**Pressure and the volume per atom of NaYS2 (R-3m)**

This section asks one question. What pressure gives NaYS2 (R-3m) a volume per atom of 21.268 Å³, within 0.040 Å³? Runs with PET-OMAD-S in UPET settle it. We can compute results at 0, 0.5, 1 and 2 GPa, and at no other setting.

At 0 GPa, the first run yields 22.090 Å³. The value so far is too high. It is known that pressure lowers the volume per atom. The next run therefore used 0.5 GPa and gave 21.870 Å³.

By a linear estimate from the last two runs, the target lies near 1.87 GPa. The closest setting is 2 GPa. Its result is 21.293 Å³. The value falls within the tolerance. The search took three runs in all.